## Matching a target effective hole mass within a set of crystals that contain lutetium

Which of 14 crystals that contain lutetium has an effective hole mass of 0.64 mₑ, within 0.08 mₑ? We calculate the effective hole mass with r2SCAN in VASP 6.6.1, one candidate at a time. From earlier calculations, the minimum direct gap of each candidate is known:

```
candidate            minimum direct gap (eV)
LuScAl2Se6 (P2_1/c)                      1.0
LuGaO3 (P6_3/mmc)                        3.3
LuScIn2N4 (P2/m)                         2.4
Lu2S3 (Pnma)                             1.0
Lu2TaNbO8 (P2)                           4.1
LuZrNO2 (Pmma)                           1.7
LuMgNO (P4/mmm)                          1.3
LuAlGa2Se6 (R3)                          0.8
LuScTa2O8 (Cm)                           4.6
La2LuAl3O9 (Cmmm)                        4.1
Lu2BeP2S (P-6m2)                         1.7
Lu2TaNbO8 (Immm)                         2.8
LuAlGa2S6 (R3)                           1.6
LaLuMgO4 (I4mm)                          3.5
```

In crystals that contain lutetium, minimum direct gap and effective hole mass mostly rise together: a larger minimum direct gap goes with a larger effective hole mass. Earlier results show this, and we use it here.

The search begins with Lu2TaNbO8 (Immm), which gives 2.33 mₑ. This is too high. So the next crystal should have a smaller minimum direct gap. We take LuAlGa2S6, with minimum direct gap 1.6 eV. It gives 0.95 mₑ. A straight line through the last two results reaches the target at a minimum direct gap near 1.3 eV. The closest candidate still left is LuMgNO (1.3 eV), which gives 0.30 mₑ. Result: no match. By the search rule and the data so far, the minimum direct gap should lie between 1.3 eV and 1.6 eV. The remaining candidates all fall outside this range. Closest result: LuAlGa2S6, with 0.95 mₑ.